**Screening crystals of space group Immm that contain sulfur for a target maximum zone-centre phonon frequency without LO shift**

Which of 12 crystals of space group Immm that contain sulfur has a maximum zone-centre phonon frequency without LO shift of 244 cm⁻¹, within 6 cm⁻¹? We calculate the maximum zone-centre phonon frequency without LO shift for one candidate at a time with PET-OMAD-S in UPET 0.3.1.

Known mean atomic mass of each candidate:

\begin{tabular}{lr}
\hline
candidate & mean atomic mass (u) \\
\hline
Ca5Se4S & 54.83 \\
Na2PtS2 & 61.04 \\
Mg5Se4S & 46.95 \\
Ba5Se4S & 103.46 \\
SnPb4S5 & 110.78 \\
Pb5SeS4 & 124.32 \\
Ba3Se2S & 100.33 \\
MgPb2S3 & 89.15 \\
Sc2TeS2 & 56.33 \\
MgSn2S3 & 59.65 \\
Cs2PtS2 & 105.00 \\
Pb3SeS2 & 127.45 \\
\hline
\end{tabular}

In earlier results for crystals of space group Immm that contain sulfur, the mean atomic mass and the maximum zone-centre phonon frequency without LO shift mostly move in opposite directions. A higher mean atomic mass points to a lower maximum zone-centre phonon frequency without LO shift. This guides the search.

We start with Mg5Se4S. It gives 302 cm⁻¹.

Too high. We pick a candidate with a higher mean atomic mass, Na2PtS2 (61.04 u). The result is 352 cm⁻¹.

Na2PtS2 goes the wrong way. The mean atomic mass alone does not decide the result. We continue. To bring the value down, SnPb4S5 with a higher mean atomic mass (110.78 u) is calculated next: 214 cm⁻¹.

A linear estimate from the last two results gives a mean atomic mass of about 99.97 u. The closest remaining candidate is Ba3Se2S, at 100.33 u. The result is 172 cm⁻¹.

Against the rule of thumb, Ba3Se2S moved away from the target. Other factors than mean atomic mass matter too. We go on. Since the value is too low, a candidate with a lower mean atomic mass is chosen, namely MgPb2S3 (89.15 u). The calculation gives 243 cm⁻¹.

This is the crystal the search looked for.